Screening crystals of three elements by band gap

This search goes through 12 crystals of three elements one at a time, calculating the band gap with r2SCAN in the unnamed plane-wave code, until one reaches 1.449 eV within 0.100 eV.

The table gives the mean nearest-neighbour distance of each candidate, taken from earlier calculations.

| candidate | structure | mean nearest-neighbour distance (Å) |
|---|---|---|
| CoPtCl6 | R-3 | 2.360 |
| HfGe2N4 | R3m | 1.974 |
| Pd3Rh5Mo | Imm2 | 2.669 |
| AlGaSe5 | I-4 | 2.458 |
| ZrTi3O8 | I-42m | 1.894 |
| MgHg3O4 | P3m1 | 2.100 |
| Y3ScCu4 | Im-3m | 2.954 |
| YAl3N4 | Pm-3m | 2.180 |
| SiPb5C2 | P3m1 | 2.498 |
| MgZn5S6 | Cm | 2.340 |
| CdSO4 | Pmn2_1 | 1.606 |
| ZrTaC2 | C2/m | 2.264 |

Going by earlier results for crystals of three elements, candidates with a larger mean nearest-neighbour distance should mostly have a smaller band gap, so the choice is made on that basis. Starting with ZrTi3O8, we obtain 2.950 eV. The result is above the target, so we moved to ZrTaC2, whose mean nearest-neighbour distance is larger at 2.264 Å. It gives 0.000 eV. Linearly, the target should lie at a mean nearest-neighbour distance of about 2.082 Å. The nearest remaining crystal is MgHg3O4 (2.100 Å), which gives 0.000 eV. Since the value falls short, we chose HfGe2N4, with a smaller mean nearest-neighbour distance of 1.974 Å, and obtained 1.426 eV. So this is the one, and the search is complete after four runs.